We want the mean nearest-neighbour distance of AlGaSbP (R3m) to come to 2.4568 Å, give or take 0.0010 Å, by changing the biaxial strain in the (0001) plane. Each run is a calculation with PBE in VASP. Only the following settings are available for runs: -1, 0, +1 and +2 %.

We begin at 0 % and obtain 2.4666 Å. The value so far is too high. Since stretching a crystal usually moves its atoms apart, the next setting should be −1 %. The run at −1 % gives 2.4570 Å. Since this is within the tolerance, the search is finished after two runs.